The band gap of 9 crystals of space group P-42m is calculated one candidate after another with PBE in GPAW, until one is within 0.08 eV of 1.92 eV.

Values of the formation energy from earlier calculations are available for the candidates and are summarised below.

```
candidate     formation energy (eV/atom)
SiGe5C2                             0.52
Al4SbAsP2                          −0.43
SrCdGeTe4                          −0.62
Si5Sn2C                             0.39
NaLi2TiCuSe4                       −1.05
NaLi2ZrCuSe4                       −1.07
NaLi2HfCuSe4                       −1.06
MgZn2CdS4                          −0.92
CaZnCd2O4                          −1.53
```

The choice was guided by earlier results for crystals of space group P-42m, in which a higher formation energy mostly comes with a smaller band gap. SiGe5C2 is calculated first. Its band gap is 0.00 eV. Because the result is too low, MgZn2CdS4 is calculated next, as its formation energy of −0.92 eV/atom is lower. It gives 1.96 eV. This is the crystal being searched for, and the search ends after two runs.